Target: band gap of 3.059 eV for GeC (P6_3mc), within 0.020 eV. Setting to vary: strain along [0001] under uniaxial stress. Calculations with evGW@r2SCAN in VASP. Crystal structures: relaxed with r2SCAN first. The values here were calculated on those. The available settings are -4.5, -3, -1.5 and 0 %. Nothing in between can be run.

Initial setting 0 %. Got 3.091 eV.

The first run used the setting at one end of the range. Its value was too high. Only settings on one side are left, so −1.5 % is next. It gives 3.046 eV.

The result is within the tolerance. The search is finished after two runs.